This entry records a search among 12 films that contain tantalum for one with an ionisation energy of 7.361 eV, to within 0.100 eV. Candidates are calculated one after another using HSE06@PBE in GPAW. Prior to these calculations, all structures had been relaxed using PBE. For each candidate, the band gap is available from earlier work and is summarised here.

| candidate | crystal structure | film | band gap (eV) |
|---|---|---|---|
| Ta2O5(100) | Cmmm | 5.8 Å | 4.14 |
| Li2TaNbO6(11-20) | R-3 | 7.8 Å | 4.63 |
| Na2TaNbO6(11-20) | R-3 | 11.1 Å | 4.63 |
| TaNO(010) | P2_1/c | 7.6 Å | 1.80 |
| TaAlO4(110) | C2/m | 3.6 Å | 5.98 |
| MgTaNbO6(100) | P4_2nm | 9.5 Å | 4.83 |
| Ba2LaTaO6(010) | C2/m | 6.1 Å | 3.65 |
| TaNbO5(010) | P2_1/m | 7.7 Å | 4.39 |
| LuTaO4(010) | C2/c | 5.4 Å | 5.65 |
| TaBiO4(110) | I4_1/amd | 10.6 Å | 4.39 |
| Li2TaSbO6(11-20) | R-3 | 5.2 Å | 4.18 |
| TaGaO4(010) | Pmc2_1 | 15.0 Å | 4.68 |

In earlier work on films that contain tantalum, crystals with a larger band gap have mostly shown a higher ionisation energy. The next candidate is chosen with this in mind.

The search began with Ba2LaTaO6(010). Its ionisation energy came out as 5.703 eV. The result falls short of the target. The next candidate is therefore MgTaNbO6(100), whose band gap is larger at 4.83 eV. Its result was 9.163 eV. Drawing a straight line through the previous two results pointed to a band gap of about 4.22 eV. Among those left, Li2TaSbO6(11-20) (4.18 eV) was closest. Its result was 7.908 eV. A linear estimate from the last two results placed the target at a band gap of about 3.90 eV. The nearest candidate left was Ta2O5(100) (4.14 eV), which gave 7.316 eV. This identifies the crystal in question, and no further candidates were examined.